Calculations with SIESTA, using PBEsol, are employed to determine the thickness of a film with (100) faces at which the density of states near the Fermi level of Ni4ReMo (C2/m) equals 0.905 states/eV per atom to within 0.030 states/eV per atom. The geometries used here are those obtained from an earlier relaxation with PBE. Calculations are, however, available only at 3.8, 7.6, 11.5 and 15.3 Å, so the answer must be drawn from these settings alone.

The first run, at 11.5 Å, gives 0.982 states/eV per atom. This is too high, and a single run does not show in which direction to proceed, so a second run is made at 3.8 Å. It gives 2.171 states/eV per atom.

The change moved the value away from the target, and 15.3 Å, on the opposite side, is tried next. This yields 0.911 states/eV per atom. This agrees with the target of 0.905 states/eV per atom to within the tolerance, and the search ends after three runs.